Finding the pressure that gives HgSiSb2 (R3m) a specified mean nearest-neighbour distance

This problem asks for the pressure that brings the mean nearest-neighbour distance of HgSiSb2 (R3m) to 2.6251 Å, within 0.0030 Å. Each run is a MACE-MPA-0 calculation in MACE. The settings for which runs can be made are limited to 0, 1.5, 3 and 4.5 GPa. Values between or beyond these cannot be calculated.

Starting at 0 GPa, the calculation gives 2.6733 Å.
The result so far is too high, and since pressure usually brings the atoms closer together, the setting 1.5 GPa is the appropriate next step. It gives 2.6478 Å.
The straight line through the two most recent results meets the target at roughly 2.8 GPa. At 3 GPa, the nearest setting available, the result is 2.6257 Å.
The result agrees with the target of 2.6251 Å within the tolerance, so the search is complete after three runs.